## Searching crystals of space group P-4m2 for a target Young's modulus

This search goes through 12 crystals of space group P-4m2 until one reaches a Young's modulus of 70 GPa within 5 GPa. Calculations use PET-MAD-S 1.6 in UPET 0.3.1, one candidate at a time. Known values of volume per atom from earlier calculations are collected here for all candidates.

```
candidate,volume per atom (Å³)
Ca3Hf3Ge2C2,19.5
In4Sb3As,33.2
In4Sb3P,32.4
Sr2CdSe2F2,22.4
InBAsP,18.9
ZrTiPd2Sn2,20.5
CuAgBr2,26.1
In4Sb3N,28.9
GaBP2,15.6
Ca2Ga3Pb3,25.3
Sr3CaHg2Sn2,31.0
K3NaAl2In2,27.9
```

For crystals of space group P-4m2, earlier results link a larger volume per atom to a lower Young's modulus in most cases. This trend guides which candidate is tried next.

For ZrTiPd2Sn2, the first candidate, the calculated Young's modulus is 142 GPa.

That is too high, so a crystal with a larger volume per atom comes next: K3NaAl2In2, with a volume per atom of 27.9 Å³. It gives 24 GPa.

A straight line through the last two results puts the target at a volume per atom of about 25.0 Å³. Of the remaining candidates, Ca2Ga3Pb3 comes nearest (25.3 Å³) and gives 27 GPa.

The value falls short. Sr2CdSe2F2, with a smaller volume per atom of 22.4 Å³, is tried next and gives 73 GPa.

This is the crystal the search was looking for.